Among 10 crystals that contain yttrium, I look for one whose longitudinal speed of sound is 6.21 km/s within 0.08 km/s. Each candidate gets its own PBEsol calculation in GPAW. The mean atomic mass of all candidates is known beforehand. It is given in the following table.

| candidate | structure | mean atomic mass (u) |
|---|---|---|
| YAlAs2 | P4/mmm | 66.43 |
| Y4BiAs3 | Pm-3m | 98.67 |
| YScTa2O8 | P2 | 51.98 |
| YSc3Cu4 | Im-3m | 59.74 |
| Y2O3 | P-3m1 | 45.16 |
| Y3InN | Pm-3m | 79.11 |
| YAl2InN4 | P2/m | 39.21 |
| LuYV2O8 | I-4m2 | 41.15 |
| LuY3Pt4Sb4 | P-43m | 142.42 |
| YPtBi | half-Heusler | 164.32 |

In earlier results for crystals that contain yttrium, the longitudinal speed of sound mostly went down when the mean atomic mass went up. This guides the search.

First I calculate Y3InN and get 5.57 km/s.

Too low, so I move to a lower mean atomic mass and pick YScTa2O8 (51.98 u). The result is 5.28 km/s.

The result for YScTa2O8 moved away from the target, against the rule of thumb, so the mean atomic mass is not all that counts. I continue the search. Since the value falls short, we look for a lower mean atomic mass and choose LuYV2O8, with 41.15 u. Its result is 6.33 km/s.

A straight line through the last two results puts the target at a mean atomic mass of about 42.39 u. Of the candidates left, Y2O3 comes nearest, with 45.16 u, and it gives 6.25 km/s.

Y2O3 meets the target with 6.25 km/s, after four runs.